Sought: one of 11 crystals that contain fluorine with a density of 5.182 g/cm³, within 0.100 g/cm³. Candidates are calculated one at a time with PBE in Quantum ESPRESSO.

For all candidates the mean atomic mass is known and listed below.

```
candidate          mean atomic mass (u)
Cs2TiAgF6 (Fm-3m)                 53.55
CaMgF4 (P4/mmm)                   23.40
Na3ZrF8 (Cmcm)                    26.01
Na2LiAlF6 (Fm-3m)                 19.39
LiBiF6 (R-3)                      41.24
ZnCdCu2F8 (I422)                  38.07
Cs2InTlF6 (Fm-3m)                 69.90
Li2SbOF5 (P3_1)                   27.40
Ba3CdF8 (Pm-3m)                   56.37
MnFeF4 (Cmmm)                     31.13
KHF2 (I4/mcm)                     19.53
```

Earlier results for crystals that contain fluorine show that a higher mean atomic mass mostly goes with a higher density. This guides the choice of candidates.

For Na2LiAlF6, the first candidate, the density is 2.869 g/cm³.

The value falls short of the target, so the next candidate has a higher mean atomic mass. Ba3CdF8, at 56.37 u, gives 5.002 g/cm³.

The result lies below the target, so Cs2InTlF6 is tried next, as its mean atomic mass is higher (69.90 u). It gives 5.210 g/cm³.

The result is within the tolerance. This crystal is the one sought, found after three runs.